# On the biaxial strain in the (0001) plane required for a specified minimum direct gap in K5CuSb2 (R-3m)

For K5CuSb2 (R-3m), the biaxial strain in the (0001) plane is to be found at which the minimum direct gap equals 2.46 eV within 0.02 eV. To this end, a series of calculations is performed in VASP with PBEsol0. Structural relaxation had been carried out beforehand with PBEsol, and the resulting structures were used without further change. Runs were possible at -2.4, -1.2, 0, +1.2 and +2.4 % only, and the discussion below is confined to these settings.

As a starting point, the calculation at 0 % gives 2.30 eV. This value is below the target, and a single run does not reveal in which direction the setting should change. A second calculation is therefore made at −1.2 %, giving 2.39 eV.

The straight line defined by the last two results crosses the target at roughly −2.1 %. The run at −2.4 %, the nearest setting, gives 2.47 eV. This lies within the tolerance, and the search therefore ends after three runs.